Locating the pressure that yields a desired volume per atom for W (bcc)

We determine the pressure at which W (bcc) attains a volume per atom of 15.48 Å³ to within 0.03 Å³, using r2SCAN in the unnamed code. The accessible settings are restricted to 0, 4, 8, 12 and 16 GPa.

The search begins at 0 GPa, with a result of 15.92 Å³. 4 GPa is chosen next because the value is too high and pressure lowers the volume per atom. This run gives 15.72 Å³. From a straight line through the last two runs, the target lies near 8.8 GPa. Running at the nearest setting, 8 GPa, yields 15.54 Å³. The result moved toward the target without reaching it. A run further on, at 16 GPa, returns 15.21 Å³. Since the results at 8 GPa and 16 GPa bracket the target, we run at 12 GPa, between them, and obtain 15.37 Å³. No available setting meets the tolerance. The target 15.48 Å³ falls between the results for 8 GPa and 12 GPa, of which 8 GPa comes closest at 15.54 Å³, and a straight line between them reaches the target near 9.4 GPa.